Search among crystals of space group P-6m2 for a set volume per atom

Target: a volume per atom of 22.32 Å³, within 0.90 Å³, for one of 11 crystals of space group P-6m2. Calculations are done one at a time with PBE in the unnamed plane-wave code. The mean atomic mass, already known, is listed for each candidate:

```json
[
  {"candidate": "WC4", "mean atomic mass (u)": 46.4},
  {"candidate": "BeB", "mean atomic mass (u)": 9.9},
  {"candidate": "Ga", "mean atomic mass (u)": 69.7},
  {"candidate": "Zr2BeMo3", "mean atomic mass (u)": 79.9},
  {"candidate": "Si4N", "mean atomic mass (u)": 25.3},
  {"candidate": "Rh16H", "mean atomic mass (u)": 96.9},
  {"candidate": "As3TeF", "mean atomic mass (u)": 74.3},
  {"candidate": "Si3C", "mean atomic mass (u)": 24.1},
  {"candidate": "Na4Hg", "mean atomic mass (u)": 58.5},
  {"candidate": "Al5Ru", "mean atomic mass (u)": 39.3},
  {"candidate": "B", "mean atomic mass (u)": 10.8}
]
```

Guide for the choice: in earlier results for crystals of space group P-6m2, mean atomic mass and volume per atom mostly rise together. The first calculation, for Si4N, gives 18.97 Å³. To bring the value up, Al5Ru is chosen (mean atomic mass 39.3 u, higher). Result: 15.85 Å³. For Al5Ru the value went the wrong way. The mean atomic mass alone does not decide the outcome. To bring the value up, WC4 is chosen (mean atomic mass 46.4 u, higher). Result: 10.21 Å³. The rule of thumb fails for WC4: its result lies further off. The mean atomic mass is only a rough guide. To bring the value up, Ga is chosen (mean atomic mass 69.7 u, higher). Result: 19.22 Å³. A straight line through the last two results puts the target at a mean atomic mass of about 77.7 u. Nearest among those left is Zr2BeMo3 (79.9 u), which gives 22.19 Å³. It meets the target of 22.32 Å³. This is the crystal sought.